## Finding the share of As replaced by P that gives InAs (zinc blende) a chosen density

The question is which share of As replaced by P brings the density of InAs (zinc blende) to 5.8 g/cm³, within 0.1 g/cm³. Calculations with LDA in the unnamed code answer it. Runs are possible only at 0, 25, 50, 75 and 100 %.

The search starts at 75 %. The result is 5.1 g/cm³. The value falls short of the target. One run cannot show which way to go. A second run at 50 % gives 5.4 g/cm³. The linear estimate from the last two runs is about 17 %. The closest setting on offer is 25 %. The result is 5.6 g/cm³. The value improved but still misses the target. The search moves on to 0 % and gets 5.8 g/cm³. The result lies within the tolerance. No further runs are needed.